**Screening crystals that contain oxygen by degree of spin polarisation near the Fermi level**

One at a time, 11 crystals that contain oxygen are calculated with LDA in the unnamed code until one has a degree of spin polarisation near the Fermi level of 52.44 %, within 3.00 %. The table lists the mean nearest-neighbour distance for each candidate, taken from earlier calculations.

| candidate | structure | mean nearest-neighbour distance (Å) |
|---|---|---|
| Li2FeNiO4 | I-4m2 | 1.8921 |
| La2CoRuO6 | Fm-3m | 2.0568 |
| HfVO4 | P-4m2 | 1.9645 |
| TiVO4 | Cmmm | 1.9022 |
| SrGdCuO4 | I4mm | 2.0322 |
| BaCaRu2O6 | Imm2 | 2.0494 |
| YTiO3 | R3c | 2.0200 |
| Sr2RuPbO6 | P4/mmm | 2.1423 |
| TiVO3 | R3c | 1.9487 |
| CaEuTi2O6 | I-42m | 2.0291 |
| BaLaFe2O6 | Fm-3m | 2.0591 |

Among crystals that contain oxygen, a larger mean nearest-neighbour distance has mostly gone with a lower degree of spin polarisation near the Fermi level in earlier results. The search uses this as a guide, within crystals that contain oxygen.

1. The search starts with Li2FeNiO4, whose degree of spin polarisation near the Fermi level comes out at 57.64 %.
2. That is too high, so next comes a crystal with a larger mean nearest-neighbour distance: TiVO4, at 1.9022 Å. It gives 81.18 %.
3. TiVO4 does not follow the guide: its result is further off. Mean nearest-neighbour distance alone does not decide the matter, and the search continues. Since the value is too high, HfVO4 is chosen for its larger mean nearest-neighbour distance of 1.9645 Å. Its result is 96.97 %.
4. This breaks the rule of thumb, as HfVO4 lies further from the target. Mean nearest-neighbour distance is not everything, so the search carries on. Since the value is too high, BaLaFe2O6 is chosen for its larger mean nearest-neighbour distance of 2.0591 Å. Its result is 51.76 %.

The crystal matches the target of 52.44 %, so no further crystals need checking.